Which of 14 films with (10-10) faces has a surface energy of 2.9 J/m², within 0.1 J/m²? Calculations in GPAW with PBE answer this, one candidate after another. We already have the mean nearest-neighbour distance of each candidate from earlier calculations. The values are as follows.

```
candidate	crystal structure	film	mean nearest-neighbour distance (Å)
SiC(10-10)	NiAs type	10.0 Å	2.0048
PbS(10-10)	P6_3mc	3.6 Å	2.8090
TiVC2(10-10)	R-3m	3.5 Å	1.9867
IrTe2(10-10)	CdI2 type	13.6 Å	2.6209
Al3Cu2(10-10)	P-3m1	3.6 Å	2.5133
FeGe(10-10)	P6/mmm	14.3 Å	2.4486
GaSe(10-10)	NiAs type	6.5 Å	2.6916
CuPt(10-10)	R-3m	4.7 Å	2.5616
K(10-10)	P6_3/mmc	16.3 Å	4.6335
KAu2(10-10)	P6_3/mmc	10.0 Å	3.0219
ZnTe(10-10)	wurtzite	11.3 Å	2.6175
NiPdBi2(10-10)	P-3m1	11.0 Å	2.7032
NiAs(10-10)	NiAs type	6.3 Å	2.3849
AlP(10-10)	wurtzite	16.7 Å	2.3555
```

Among films with (10-10) faces, a larger mean nearest-neighbour distance mostly goes with a lower surface energy. Earlier results show this. We use it to choose the next candidate. AlP(10-10) is the first candidate. It gives a surface energy of 0.8 J/m². This is below the target. A smaller mean nearest-neighbour distance should help. TiVC2(10-10) has a mean nearest-neighbour distance of 1.9867 Å, and its result is 2.8 J/m². This value is close enough to 2.9 J/m². The search is complete after two runs.